The question is which of 11 crystals of space group P4/mmm has a longitudinal speed of sound of 7.23 km/s, within 0.05 km/s. The longitudinal speed of sound is calculated with MACE-MPA-0+D3(BJ) in MACE 0.3.16, one candidate at a time. Earlier calculations give the mean nearest-neighbour distance of every candidate, listed below.

```json
[
  {"candidate": "NaLaHf2O6", "mean nearest-neighbour distance (Å)": 2.1992},
  {"candidate": "BaSr2Ti4PbO12", "mean nearest-neighbour distance (Å)": 2.1277},
  {"candidate": "Ca2ZrPbO6", "mean nearest-neighbour distance (Å)": 2.2472},
  {"candidate": "Ba2ZrPbO6", "mean nearest-neighbour distance (Å)": 2.2939},
  {"candidate": "Ba3Zr2SnO9", "mean nearest-neighbour distance (Å)": 2.2693},
  {"candidate": "Ba2YTaO6", "mean nearest-neighbour distance (Å)": 2.2272},
  {"candidate": "Ti2SnPbO6", "mean nearest-neighbour distance (Å)": 2.1295},
  {"candidate": "KScTi2O6", "mean nearest-neighbour distance (Å)": 2.0604},
  {"candidate": "CeHfO4", "mean nearest-neighbour distance (Å)": 2.2401},
  {"candidate": "SrCaHf2O6", "mean nearest-neighbour distance (Å)": 2.2193},
  {"candidate": "BaCaSn2O6", "mean nearest-neighbour distance (Å)": 2.2051}
]
```

For crystals of space group P4/mmm, earlier results suggest that a larger mean nearest-neighbour distance usually comes with a lower longitudinal speed of sound, so the choice follows that trend.

Starting with Ti2SnPbO6, the result is 6.70 km/s.

Since the result is below the target, I picked KScTi2O6, with a smaller mean nearest-neighbour distance of 2.0604 Å, and got 8.34 km/s.

Drawing a straight line through the last two points, the target sits near a mean nearest-neighbour distance of 2.1072 Å. The closest remaining candidate is BaSr2Ti4PbO12 at 2.1277 Å, which gives 7.24 km/s.

It falls within the tolerance, so the crystal has been found.